At which pressure does the mean nearest-neighbour distance of MoN (P6_3/mmc) come to 2.144 Å, within 0.001 Å? This is answered by PBE calculations carried out in VASP. Only 0, 4, 8 and 12 GPa are supported as settings for new runs.

Starting at 0 GPa, the result is 2.166 Å. It is known that pressure usually brings the atoms closer together. With the current value too high, 8 GPa was therefore chosen next, and 2.151 Å was obtained.

Linear estimation from the last two runs gives about 11.7 GPa. The run is made at 12 GPa, the closest available, with the result 2.145 Å. This result lies within the tolerance of the target value, so no further runs were made.